Out of 13 crystals that contain arsenic, the goal is one with an effective hole mass of 0.090 mₑ, within 0.020 mₑ. Candidates are calculated one after another with TPSS in VASP 6.6.1.

The band gap of every candidate is available from previous calculations, listed below.

| candidate | structure | band gap (eV) |
|---|---|---|
| Al2SbAs | R3m | 0.6 |
| Al2InAsP2 | P3m1 | 1.5 |
| AlAs | zinc blende | 1.5 |
| Al3As2P | P3m1 | 1.5 |
| Mg6AsP2Br3 | R32 | 0.9 |
| BAs | zinc blende | 1.2 |
| AlGa2SbAs2 | I-4m2 | 0.4 |
| Mg6As2PBr3 | R32 | 0.8 |
| MgSnAsP | I2_12_12_1 | 1.0 |
| AlGa2As2P | I-4m2 | 1.4 |
| Al4SbAs3 | P-43m | 0.8 |
| Al2In4As3P3 | Cm | 0.7 |
| AlGaIn4As3P3 | Cm | 0.4 |

A rule of thumb from earlier work on crystals that contain arsenic: where the band gap is larger, the effective hole mass is mostly larger. This guides the choice here. The first candidate is Al2SbAs, and its effective hole mass comes out at 0.211 mₑ. That is too high, so the next candidate should have a smaller band gap: AlGa2SbAs2, with 0.4 eV. It gives 0.084 mₑ. So this crystal is the one, found after two runs.